Aim: find which of 9 films that contain aluminium has an electron affinity of 5.0 eV, within 0.1 eV. The electron affinity is calculated with PBE+D3(BJ) in VASP, one candidate at a time. The crystal structures were relaxed beforehand with PBE, a different method. The candidates and their band gap, as known from earlier calculations, are as follows.

| candidate | crystal structure | film | band gap (eV) |
|---|---|---|---|
| AlGa2P3(010) | Imm2 | 17.5 Å | 1.13 |
| AlGa2Sb2As(010) | Imm2 | 4.3 Å | 1.06 |
| LiAlO2(001) | P4_12_12 | 9.4 Å | 3.81 |
| Al4SiC2(11-20) | – | 7 Å, Si at the surface | 0.30 |
| AlBAs2(11-20) | R3m | 9.3 Å | 0.43 |
| Al2AsP(11-20) | R3m | 6.0 Å | 0.36 |
| Al5As2P3(11-20) | R3m | 4.0 Å | 2.12 |
| Al2InP2N(010) | – | 12 Å, N at the surface | 0.54 |
| AlInO3(001) | C2/m | 11.7 Å | 0.89 |

Guide for the search: in earlier results for films that contain aluminium, the electron affinity is mostly smaller where the band gap is larger. The search starts with Al5As2P3(11-20). Result: 3.7 eV. This is too low. The next choice is Al2AsP(11-20), whose band gap is smaller, at 0.36 eV. It gives 5.1 eV. It matches 5.0 eV within the tolerance. The search ends with this crystal.